**Which of the crystals of four elements reaches a target transverse speed of sound**

Which of 14 crystals of four elements has a transverse speed of sound of 3.82 km/s, within 0.10 km/s? We calculate the transverse speed of sound candidate by candidate with PBEsol in VASP. Before the search starts, we list the volume per atom of each candidate from earlier calculations.

| candidate | structure | volume per atom (Å³) |
|---|---|---|
| Hg4TeSe2S | P4/mmm | 23.572 |
| InB2Sb2As | Imm2 | 20.748 |
| CsRb3Pd2C4 | Cm | 26.496 |
| Li4Mg3ZnAs4 | P-43m | 18.818 |
| Be2AlCuS4 | I-42m | 16.082 |
| AlGa2InO6 | R3 | 10.079 |
| In2Cu3RhO6 | C2/m | 12.957 |
| Li2TiWO6 | R3 | 10.452 |
| NaAgAu2O2 | Cmme | 17.841 |
| MgPb3Te2Se2 | R3m | 28.880 |
| Ta2WMoC4 | Pmm2 | 10.777 |
| Ca6Si2SO | C2/m | 23.669 |
| GaInCu2O4 | P2/m | 12.280 |
| AlGaInN3 | P2_1 | 12.228 |

Among crystals of four elements, a larger volume per atom has mostly gone together with a lower transverse speed of sound in earlier results, and the search makes use of this. The search opens with GaInCu2O4. Its transverse speed of sound is 2.73 km/s. This is too low, so we take a crystal with a smaller volume per atom next: AlGa2InO6, whose volume per atom is 10.079 Å³. It gives 3.88 km/s. That is within the tolerance, so the search has found its crystal.